Data on Fe3CoSe2S2 (Pm): density versus strain along [100] under uniaxial stress

The search described below seeks the strain along [100] under uniaxial stress at which Fe3CoSe2S2 (Pm) has a density of 7.17 g/cm³, within 0.01 g/cm³, with every run done with PBEsol in VASP. Runs are available at -3, -2, -1 and 0 % and at no other settings, which means the setting in question can only be one of these.

The first run, at 0 %, gives 7.13 g/cm³.

It is known that stretching a crystal usually lowers its density. With the current value too low, this pointed the search toward −1 %, and the run there gave 7.17 g/cm³.

The result is within the tolerance of the target, which concludes the search.